# Band gap of AlGa2As3 (I-4m2) as a function of strain along [110] under uniaxial stress

The goal is the strain along [110] under uniaxial stress at which AlGa2As3 (I-4m2) has a band gap of 0.89 eV, to within 0.01 eV. Runs use TPSS in VASP. The calculations can be run at 0, +1, +2 and +3 % and at no other settings.

Starting at 0 %, the result is 0.92 eV. +1 % is tried next and gives 0.87 eV. It was the only direction left, because the first run used an extreme setting and its value was too high. The search ends without a match. The target of 0.89 eV falls between the results of the neighbouring settings 0 % and +1 %, and both miss it by more than the tolerance. +1 % comes closest, at 0.87 eV. Linear interpolation puts the target near +0.6 %.